Among 13 films with (010) faces, one is sought whose electron affinity equals 4.095 eV to within 0.100 eV. Candidates are calculated one by one with WC in Quantum ESPRESSO. Prior to the calculations, each structure was relaxed using PBEsol. The band gap of each candidate is known from earlier calculations and is listed below.

```
candidate        crystal structure                    film  band gap (eV)
PbTe(010)                        –  8 Å, Te at the surface          0.545
TiO2(010)                   P2_1/c                   9.7 Å          1.996
Sc2TiSiO7(010)                  Cm                  13.0 Å          3.832
Au2S3(010)                    Fdd2                  10.6 Å          0.308
SnSiO4(010)                   Cmmm                  12.9 Å          1.496
SiGeN2O(010)                    Cm                   8.9 Å          1.956
Pb2TeS(010)                      –   8 Å, S at the surface          0.530
SnS(010)                      Pnma                   8.0 Å          1.068
Pb3Se2C3O7(010)                  –  8 Å, Se at the surface          1.728
GaIn3N4(010)                    Cm                   8.6 Å          0.573
Al2B3P5(010)                    Cm                   6.8 Å          0.692
Pb2TeSe(010)                     –  8 Å, Se at the surface          0.490
Pb3C3S2O7(010)                   –   8 Å, S at the surface          2.208
```

Among films with (010) faces, a larger band gap has mostly gone with a smaller electron affinity in earlier results. The choice of candidates follows this.

The first candidate is GaIn3N4(010). Its electron affinity comes out as 4.868 eV.

To bring the value down, a candidate with a larger band gap is taken: SnS(010), at 1.068 eV. The result is 4.066 eV.

The target was 4.095 eV. This crystal meets it within the tolerance, so the search stops here.